At which pressure does the mean nearest-neighbour distance of ZrC (NiAs type) come to 2.3450 Å, within 0.0020 Å? Calculations with PBE in CP2K 2026.2 give the answer. Results can be looked up for the settings 0, 5, 10 and 15 GPa, but not for any intermediate setting.

Starting at 0 GPa, we obtain 2.3615 Å.

Given that the value is too high and that pressure usually brings the atoms closer together, the appropriate next setting is 5 GPa. It yields 2.3442 Å.

That is close enough to the target of 2.3450 Å, and the search ends after two runs.

Between the runs, the value should pass exactly 2.3450 Å at about 4.77 GPa, judging by interpolation.